At which biaxial strain in the (0001) plane does the effective hole mass of WS2 (R3m) reach 0.664 mₑ, within 0.005 mₑ? Answered by GFN1-xTB calculations in tblite. Choice of setting is restricted to -2.25, -1.5, -0.75 and 0 %.

The first setting, -2.25 %, gives 0.705 mₑ. Since the first run already sat at an end of the range and came out too high, the search can only move the other way. -0.75 % gives 0.630 mₑ. By a linear estimate the target lies at about -1.43 %. Next run at -1.5 %, the nearest setting: 0.664 mₑ. This lies within tolerance. No further runs are needed.